# Adjusting biaxial strain in the (001) plane to reach a target band gap in GeC (zinc blende)

For GeC (zinc blende), the biaxial strain in the (001) plane is sought at which the band gap equals 2.85 eV to within 0.03 eV. The band gap is calculated with GFN1-xTB using tblite 0.8.0. The accessible settings are limited to 0, +1, +2 and +3 %, and the answer is therefore confined to these values.

A first calculation was made at +3 %. It gave 2.45 eV. Since the first run already sat at the end of the range and fell short of the target, the only settings left to test are on the opposite side. Setting +2 % was taken next and gave 2.64 eV. According to a linear estimate based on the last two runs, the target lies at about +0.9 %. The nearest possible setting is +1 %, and it gave 2.83 eV. The target is thus met within the tolerance, and the search concludes.

All runs mentioned so far are summarised below, in the order they were made.

```
strain (%)  band gap (eV)
3                    2.45
2                    2.64
1                    2.83
```